We look for a crystal with a density of states near the Fermi level of 0.46 states/eV per atom within 0.02 states/eV per atom among 12 crystals that contain oxygen. Each candidate gets its own PBE calculation in GPAW 26.7.0. We start from the mean nearest-neighbour distance of the candidates, which earlier calculations provide and the following table shows.

```
candidate,mean nearest-neighbour distance (Å)
TaMoO4 (Cmmm),2.03
SrNb2SnO6 (P4/mmm),2.19
Ba2ZnOsO6 (Fm-3m),2.15
Ba2HfReO6 (P4/mmm),2.22
CaFeO2 (P4/mmm),2.08
VO2 (P4_2/mnm),1.93
Sb2O5 (I4/mmm),1.92
ZnCuO2 (Pmc2_1),1.99
BaCd3O4 (Pm-3m),2.51
CdPbO2 (P4/mmm),2.51
LaMnTlMoO6 (F-43m),2.14
LaCo2BO6 (R32),1.74
```

Among crystals that contain oxygen, a larger mean nearest-neighbour distance mostly goes with a lower density of states near the Fermi level, according to earlier results. This guides our choice of candidates. BaCd3O4 comes first. Its density of states near the Fermi level is 0.14 states/eV per atom. That is too low, so we take a crystal with a smaller mean nearest-neighbour distance: Ba2ZnOsO6, with 2.15 Å. It gives 0.47 states/eV per atom. This meets the target 0.46 states/eV per atom, so this crystal is the one we look for. The search ends after two runs.